Choosing the thickness of a film with (11-20) faces for a set ionisation energy in MgZnCdO3 (P3m1)

At which thickness of a film with (11-20) faces does the ionisation energy of MgZnCdO3 (P3m1) reach 5.465 eV, within 0.020 eV? Calculations with PBEsol in GPAW answer this. The available settings are limited to 4.6, 6.2, 7.7 and 9.3 Å.

The search starts at 6.2 Å. The result is 5.254 eV. This is below the target. To learn which way to go, a second run is made at 4.6 Å. It gives 5.474 eV. This meets the target of 5.465 eV. The search took two runs.